## Tuning the density of MoSe2 (P6_3/mmc) by biaxial strain in the (0001) plane

To find the biaxial strain in the (0001) plane giving MoSe2 (P6_3/mmc) a density of 6.98 g/cm³ (tolerance 0.02 g/cm³), a series of LDA calculations was run in CP2K. Runs are limited to -1.5, -0.75, 0, +0.75 and +1.5 %.

A first calculation at 0 % yields 7.14 g/cm³. Given that the present value is too high and that stretching a crystal usually lowers its density, the appropriate next setting is +0.75 %. It gives 7.06 g/cm³. A straight line through the last two runs reaches the target at about +1.50 %. The nearest available setting is +1.5 %, which gives 6.99 g/cm³. This meets the target of 6.98 g/cm³ within the tolerance, and the search stops here.